The share of Mg replaced by Zn at which the formation energy of Mg3Sn5O8 (P4mm) reaches −1.8111 eV/atom, within 0.0200 eV/atom, is determined from calculations with r2SCAN+rVV10 in the unnamed code. The settings accessible to the calculations are restricted to 0, 33.3, 66.7 and 100 %.

Starting at 33.3 %, the calculation yields −1.6430 eV/atom.

A second run is required because the first value lies above the target and a single point does not indicate the direction. At 0 %, −1.8042 eV/atom is obtained.

This result meets the target within the tolerance. The search was accordingly concluded, two runs having been made in all.